The biaxial strain in the (0001) plane at which NaS (P6_3/mmc) attains a mean nearest-neighbour distance of 2.530 Å, within 0.001 Å, is sought through calculations with LDA in SIESTA 5.4.2. Results are available solely for 0, +1, +2 and +3 %.

The first run, at 0 %, gives 2.500 Å. The result is too low, and because stretching a crystal usually moves its atoms apart, the correction points toward +2 %. The run there gives 2.519 Å. A straight line through the last two runs reaches the target at about +3.2 %, and the nearest available setting, +3 %, gives 2.530 Å. The target of 2.530 Å is thus met within the tolerance.